### Setting the mean nearest-neighbour distance of YScInN3 (I4mm) by biaxial strain in the (100) plane

For YScInN3 (I4mm), which biaxial strain in the (100) plane gives a mean nearest-neighbour distance of 2.2630 Å within 0.0020 Å? Calculations with MACE-MPA-0 in MACE 0.3.16 answer this. We can run at -3, -2, -1 and 0 % and at no other setting.

Run 1 at -2 % gives 2.2506 Å. Current result: too low. From physics, stretching a crystal usually moves its atoms apart. So the search moves to 0 %. Result: 2.2716 Å. The last two points, joined by a straight line, hit the target near -0.8 %. Next run: -1 %. Result: 2.2635 Å. The result is close enough to 2.2630 Å. The search ends here, after three runs.